### Finding the shear strain between [11-20] and [1-100] that gives HfSeS (P3m1) a prescribed mean nearest-neighbour distance

For HfSeS (P3m1), the mean nearest-neighbour distance depends on the shear strain between [11-20] and [1-100]. The aim is to find the setting that gives 2.585 Å within a tolerance of 0.001 Å, and PBE+D3(BJ) calculations in GPAW 26.7.0 are used for this. The settings at which a calculation may be performed are restricted to 0, +1.2, +2.4 and +3.6 %.

A starting value of 2.593 Å is obtained at +1.2 %.

As the result lies too high and one run gives no direction, a second calculation is carried out at +3.6 %. It yields 2.585 Å.

Since this lies within the tolerance, no further run is needed.